# Target elastic constant C44 within a set of crystals that contain bromine

The task is to find, among 13 crystals that contain bromine, one with an elastic constant C44 of 14.1 GPa within 0.7 GPa. The elastic constant C44 is calculated with MACE-MPA-0+D3(BJ) in MACE, candidate by candidate.

The volume per atom of each candidate is known from earlier calculations:

| candidate | structure | volume per atom (Å³) |
|---|---|---|
| CaMgPBr | R3m | 23.829 |
| LiBrO3 | R3m | 16.577 |
| La2GeBr2 | R-3m | 34.016 |
| Cs2ScCoBr6 | P-3m1 | 31.961 |
| Mg2PBr | P-6m2 | 23.706 |
| Hf2BrN2Cl | R3m | 17.467 |
| CuSbPBr | P3m1 | 21.075 |
| Bi2IBrO2 | P4mm | 22.005 |
| Na4BrCl3 | I4/mmm | 22.828 |
| CsRbPb2Br6 | P4/mmm | 41.654 |
| CsBaBr2Cl | P4/mmm | 46.966 |
| NiIBr | R3m | 25.789 |
| CsPbBr2Cl | P4/mmm | 40.138 |

In earlier results for crystals that contain bromine, the elastic constant C44 is mostly lower where the volume per atom is larger. This is used to pick candidates. Run 1, Na4BrCl3: 12.1 GPa. The value falls short, so we choose a smaller volume per atom. CuSbPBr, with 21.075 Å³, gives 13.8 GPa. The target of 14.1 GPa is met, and the search ends with this crystal.